**Search for a specific longitudinal speed of sound among crystals of space group Fmm2**

Which of the 12 crystals of space group Fmm2 has a longitudinal speed of sound within 0.100 km/s of 7.082 km/s? I calculated the candidates in turn with PET-OMat-S, using UPET.

From earlier calculations, the mean nearest-neighbour distance is already available for all candidates:

```
candidate     mean nearest-neighbour distance (Å)
Al2In2SbAs3                                 2.571
Ga3InAs2N2                                  2.174
Nb3W2Mo2                                    2.751
Ti2V2Si3Ge                                  2.590
Mo10Si3Ge3                                  2.542
Al2In2Sb3As                                 2.639
MnFe2NiB2                                   2.151
Al3BAs2P2                                   2.193
TiTaAl9W                                    2.693
Sr3Ca5In2Bi2                                3.312
GaIn3As2N2                                  2.231
Cr2WMoN4                                    2.098
```

Among crystals of space group Fmm2, a larger mean nearest-neighbour distance has generally gone together with a lower longitudinal speed of sound in earlier results. The selection here is guided accordingly.

For the first candidate, TiTaAl9W, the longitudinal speed of sound comes out as 6.491 km/s. Since the result is below the target, I chose a crystal with a smaller mean nearest-neighbour distance, namely Mo10Si3Ge3 (2.542 Å), which gave 6.365 km/s. Contrary to the expected trend, Mo10Si3Ge3 took the result further from the target. The mean nearest-neighbour distance alone does not decide the outcome. Since the result is below the target, I chose a crystal with a smaller mean nearest-neighbour distance, namely GaIn3As2N2 (2.231 Å), which gave 4.510 km/s. The result for GaIn3As2N2 moved away from the target, against the rule of thumb, so the mean nearest-neighbour distance is evidently not all that counts. Since the result is below the target, I chose a crystal with a smaller mean nearest-neighbour distance, namely Cr2WMoN4 (2.098 Å), which gave 7.299 km/s. A linear estimate from the last two points places the target near a mean nearest-neighbour distance of 2.108 Å. The closest remaining candidate is MnFe2NiB2, at 2.151 Å, which yielded 7.169 km/s. This crystal is accordingly the one that was being looked for, and no further candidates need to be examined.